For Cu2Ge (P4/nmm), the aim is a lattice parameter c of 5.7815 Å within 0.0070 Å, reached by varying the share of Ge replaced by Si. The runs use PET-OMAD-S in UPET 0.3.1. Runs can be carried out at 0, 25, 50, 75 and 100 %, and at no other setting.

A first calculation at 0 % yields 5.9171 Å. The value from the first run, made at the end of the available range, is too high. The search accordingly moves to the settings that remain on one side, beginning with 50 %, which gives 5.8474 Å. A linear estimate from the last two results places the target near 97 %. The closest setting available, 100 %, yields 5.7857 Å. The target of 5.7815 Å is thereby met within the tolerance, and the search ends after three runs.